Search over share of Si replaced by Sn for Si3N4 (P6_3/m): the lattice parameter c should come to 3.1209 Å within 0.0300 Å. Calculations: PBEsol, VASP. Calculations can be done at 0, 16.7, 50, 83.3 and 100 % only.

Initial setting 0 % gives 2.9111 Å.

The first run used a setting at one end of the available range, and its value came out too low. Only settings on one side remain, so the next run uses 16.7 %. It gives 2.9892 Å.

Drawing a straight line through the last two results gives about 45 %. 50 % is the nearest setting and yields 3.1401 Å.

That lies close enough to the target of 3.1209 Å, and the search stops here after three runs.